We want the pressure at which the mean nearest-neighbour distance of AlGa3In2P6 (Cm) comes to 2.3878 Å, give or take 0.0030 Å. Calculations with PBEsol in VASP 6.6.1 should tell us. The settings available for runs are 0, 3, 6 and 9 GPa, and only those.

At 0 GPa, the first result is 2.4101 Å.

So far the result is too high. We know that pressure usually brings the atoms closer together, so that points to 6 GPa as the next setting. It gives 2.3661 Å.

The straight line through the two most recent runs hits the target around 3.0 GPa. At 3 GPa, the nearest available setting, we get 2.3868 Å.

That result is within the tolerance, which wraps up the search after three runs.